Tuning the volume per atom of GaCuSeS (Cc) by biaxial strain in the (100) plane

Target: a volume per atom of 20.52 Å³ for GaCuSeS (Cc), within 0.06 Å³. I vary the biaxial strain in the (100) plane and calculate with PET-MAD-S 1.6, using UPET 0.3.1. My choice is limited to -2.4, -1.2, 0, +1.2 and +2.4 %.

Starting point 0 %. Result: 20.17 Å³.
The value so far is too low. Since stretching a crystal usually gives it more volume, I moved to +1.2 %, which gave 20.49 Å³.
That is within the tolerance, so I stop here.